The question addressed here is which of 12 crystals of space group Pnma reaches a maximum atomic spin moment of 6.94 μB, allowing a deviation of 0.20 μB. Candidates were calculated singly with PBE+U in VASP. Values of the volume per atom from earlier calculations are available for all candidates and are shown in the table.

| candidate | volume per atom (Å³) |
|---|---|
| Mn2AlO3F | 13.2 |
| Mg2CoO3F | 12.3 |
| LuCoO3 | 10.1 |
| Eu2MoB2 | 22.4 |
| MnSeO4F | 13.9 |
| LiEuBi | 28.8 |
| CrSO3F | 15.4 |
| EuSc2Se4 | 24.9 |
| RbFeCu2O3 | 17.3 |
| MnTlAgO3 | 17.8 |
| GdAlAu | 21.5 |
| CrSO4 | 13.0 |

For crystals of space group Pnma, earlier results indicate that the maximum atomic spin moment is mostly larger where the volume per atom is larger. The choice of candidates follows this tendency. The first candidate is Mg2CoO3F, whose maximum atomic spin moment comes out as 2.97 μB. The next candidate is Eu2MoB2, selected for its larger volume per atom of 22.4 Å³, since the previous value was too low. Its result is 6.73 μB. To raise the result, a candidate with a larger volume per atom is needed. EuSc2Se4, at 24.9 Å³, gives 6.73 μB. The value lies below the target. LiEuBi, whose volume per atom is larger at 28.8 Å³, is therefore calculated next and gives 6.75 μB. The result falls within the tolerance, so this crystal is the one that was looked for, and the search ends after four runs.